Search over strain along [001] under uniaxial stress for the target density of CaZrIn10Rh2 (Pmmm)

This search looks for the strain along [001] under uniaxial stress at which the density of CaZrIn10Rh2 (Pmmm) comes to 7.94 g/cm³, within 0.01 g/cm³, using PET-MAD-S 1.6 in UPET. For this question, the workflow performs runs at -3.6, -2.4, -1.2 and 0 % and at no intermediate setting.

We start at -2.4 % and obtain 7.98 g/cm³.

Because stretching a crystal usually lowers its density, a result that is too high points to 0 % as the next setting. That run gives 7.89 g/cm³.

A straight line through the last two runs reaches the target at about -1.3 %. The nearest available setting is -1.2 %, which gives 7.94 g/cm³.

This lies within the tolerance of the target, so the search ends here.